# Finding the biaxial strain in the (001) plane for a target volume per atom in Au2C2SN2O (Pm)

This search concerns Au2C2SN2O (Pm) and its volume per atom. The target is 19.47 Å³, with a tolerance of 0.03 Å³. The setting to vary is the biaxial strain in the (001) plane, and the runs use HSE06+D3 in VASP. The only settings that can be computed are 0, +1, +2 and +3 %.

The first run is at 0 %. It gives 19.18 Å³.

The last value was too low. It is known that stretching a crystal usually gives it more volume. We therefore try +2 %. With this setting the result is 19.53 Å³.

The target falls between the runs at 0 % and +2 %. A run at +1 %, which lies in between, gives 19.37 Å³.

No available setting meets the target. The results for +1 % and +2 % lie on either side of 19.47 Å³. Both miss the tolerance. The closest is +2 %, which gives 19.53 Å³. Straight-line interpolation puts the target at about +1.6 %.